At what biaxial strain in the (0001) plane does the volume per atom of ZrHf (WC type) come to 22.868 Å³, within 0.020 Å³? Calculations with SevenNet-l3i5 in SevenNet 0.13.0 answer this. The available settings are limited to -1, 0, +1 and +2 %.

We start at +1 % and get 23.169 Å³. Our current value is too high, and stretching a crystal usually gives it more volume. The search therefore moves to -1 %, which gives 22.866 Å³. That is within the tolerance, so the search ends here.